The task is to find, among 11 crystals of space group Fm-3m, a crystal whose Young's modulus is 120 GPa to within 6 GPa. Each candidate is calculated separately using MACE 0.3.16 with MACE-MPA-0.

The table below gives the mean nearest-neighbour distance of each candidate, as known from earlier calculations.

```
candidate,mean nearest-neighbour distance (Å)
CaLi6Cl8,2.635
Na2TaNbO6,2.159
K2TaNbO6,2.185
Rb2TaNbO6,2.208
Ba2NbRuO6,2.213
FeCu7,2.578
SrCaNb2O6,2.197
Ba2HfTiO6,2.201
Ga8PN7,2.171
ZrRuPb2O6,2.188
KLaTi2O6,2.125
```

I used a trend from earlier results for crystals of space group Fm-3m. Those with a larger mean nearest-neighbour distance mostly have a lower Young's modulus.

I started with CaLi6Cl8. Its Young's modulus comes out as 44 GPa. The value is below the target. I therefore chose FeCu7, with its smaller mean nearest-neighbour distance of 2.578 Å, and got 122 GPa. I therefore ended the search here, since this is the crystal I set out to find.